Among crystals that contain aluminium, a crystal with the right band gap

The task is to pick out, among 12 crystals that contain aluminium, one with a band gap of 2.62 eV, within 0.10 eV. Each candidate is calculated in turn with LDA in VASP 6.6.1. The geometry of each crystal came from an earlier relaxation with r2SCAN, a method other than the one used for the values here.

The following table gives the known mean atomic mass for every candidate.

\begin{tabular}{lrr}
\hline
candidate & structure & mean atomic mass (u) \\
\hline
V5Al & Cmmm & 46.95 \\
AlGaBiAs & P3m1 & 95.15 \\
Mn2AlCo4Ge & P4/mmm & 55.65 \\
Al3Ga2P5 & I-4m2 & 37.53 \\
Zn2AlAuTe4 & I-42m & 108.14 \\
AlAu2 & P6\_3/mmc & 140.31 \\
InAlSb2 & Amm2 & 96.33 \\
Al2SnPbO6 & R3 & 47.59 \\
Ca2TaAlO6 & Fm-3m & 38.41 \\
GaAlN2 & P3m1 & 31.18 \\
AlIn3As2P2 & R3m & 72.90 \\
Al2GaInO6 & Cm & 33.45 \\
\hline
\end{tabular}

Earlier results for crystals that contain aluminium offer a useful guide: among them, a higher mean atomic mass mostly goes with a smaller band gap. That pattern shapes the choice of which candidate to try.

1. To start with, AlAu2 is calculated and gives 0.00 eV.
2. Being too low, the result points towards a lower mean atomic mass, so AlIn3As2P2 is tried next. Its mean atomic mass is 72.90 u, and it yields 0.28 eV.
3. Since the value is below the target, the search moves to a crystal with a lower mean atomic mass, namely GaAlN2 (31.18 u), which gives 2.62 eV.

With that, the target of 2.62 eV is met within the tolerance, and the search has found its crystal after three runs.